Finding which of the crystals that contain zinc reach a wanted minimum optical phonon frequency

Among 14 crystals that contain zinc, a crystal with a minimum optical phonon frequency of 59.7 cm⁻¹ is sought, with a tolerance of 6.0 cm⁻¹. Each candidate is calculated in turn, using r2SCAN in the unnamed code.

The volume per atom of each candidate is known from earlier calculations. The following table lists these values.

| candidate | structure | volume per atom (Å³) |
|---|---|---|
| ZnSiO3 | Imm2 | 8.703 |
| ZnGa2SiN4 | I-42m | 10.783 |
| ZnTlAsSe | R3m | 26.898 |
| Mg2ZnHgO4 | P4mm | 11.249 |
| ZnAlInO4 | R3m | 11.176 |
| ZnCu2PbSe4 | I-42m | 23.917 |
| Zn4CdSe2S3 | R3m | 21.935 |
| Zn3CdTe2Se2 | P3m1 | 27.136 |
| HfZnGa2N4 | I-42m | 12.365 |
| ZnGa2SnN4 | I-42m | 12.373 |
| ZnGa2GeN4 | I-42m | 11.344 |
| MgZn | Pmma | 17.309 |
| ZnTe2O5 | Pbcn | 14.651 |
| Zn3TeSeS | Imm2 | 23.458 |

Within crystals that contain zinc, earlier results show a trend. Those whose volume per atom is larger mostly have a minimum optical phonon frequency that is lower. This trend guides which candidate is taken next.

ZnGa2GeN4 is calculated first. The result is 180.9 cm⁻¹. The result is above the target. The next candidate, ZnCu2PbSe4, has a larger volume per atom of 23.917 Å³ and gives 55.9 cm⁻¹. The target was 59.7 cm⁻¹, and this result lies within the tolerance. This crystal is therefore the one that was sought.